## Screening of crystals that contain oxygen for a target volume per atom

The question addressed is which of 11 crystals that contain oxygen has a volume per atom of 9.488 Å³, within 0.300 Å³. The volume per atom is calculated one candidate at a time with PBEsol+U in SIESTA.

For all candidates, the mean atomic mass is known in advance. The values are given in the following table.

| candidate | structure | mean atomic mass (u) |
|---|---|---|
| Li2MnO2 | P-3m1 | 20.2 |
| CaCu2O2 | I4_1/amd | 39.8 |
| Hf2N2O | I4/mmm | 80.2 |
| ZrSi2O6 | C222 | 27.0 |
| Zr2HfTiO8 | P2 | 44.7 |
| ZnO | rock salt | 40.7 |
| Li6CdO4 | P4_2/nmc | 19.8 |
| CaCo2O4 | spinel | 31.7 |
| ZrO2 | rutile | 41.1 |
| NaReO4 | I4_1/a | 45.5 |
| LaTi2AgO6 | P4/mmm | 43.9 |

In choosing candidates, use is made of earlier results for crystals that contain oxygen, in which a larger volume per atom was mostly found where the mean atomic mass was higher.

1. A first calculation was made for ZrO2, giving 12.741 Å³.
2. Since the result was too high, Li2MnO2 was chosen next for its lower mean atomic mass of 20.2 u. A value of 9.347 Å³ was obtained.

The target of 9.488 Å³ is met by this crystal, so the search is ended here.